# Looking through crystals of space group R-3m for the longitudinal speed of sound we are after

Take 10 crystals of space group R-3m. We look for a longitudinal speed of sound of 3.050 km/s, with a tolerance of 0.100 km/s. We calculate one crystal after another with PET-OMat-S in UPET. The table below lists the mean nearest-neighbour distance for each candidate. These values come from earlier calculations.

```
candidate   mean nearest-neighbour distance (Å)
TbLuTe2                                    3.04
Al2Cu2Ag                                   2.61
Co2Ni2Ag                                   2.47
Ba2PI                                      3.35
Hf7CN6                                     2.27
Al8Si5B                                    2.44
Co3IrW2                                    2.51
Hf3RuN4                                    2.22
CdPb3Se2S2                                 2.97
ZrTaGe2                                    2.66
```

Earlier results for crystals of space group R-3m show a trend. Those with a larger mean nearest-neighbour distance mostly have a lower longitudinal speed of sound. We use this to guide the choice.

The search begins with Al8Si5B. Its longitudinal speed of sound is 6.096 km/s.

The result is too high, so the next mean nearest-neighbour distance should be larger. Ba2PI has 3.35 Å. It gives 3.070 km/s.

This meets 3.050 km/s within the tolerance. So the search has found its crystal.